For Mg5ZnS6 (C2/m), the question is which strain along [100] under uniaxial stress gives a uniaxial stress of 2.871 GPa, within 0.300 GPa. Calculations with r2SCAN, run in VASP 6.6.1, are used to answer it. The runs were limited to -2, -1, +1 and +2 %, and any answer has to be chosen from among these settings.

The search starts at −2 %, and the value there is −2.923 GPa.

Because more stretching needs more tensile stress, a result that is too low tells us which side to search on. The next run uses +1 % and gives 1.465 GPa.

A linear estimate from the last two results puts the target near +2.0 %. We run the closest available setting, +2 %, and obtain 2.789 GPa.

This meets the target within the tolerance, and the search stops after three runs.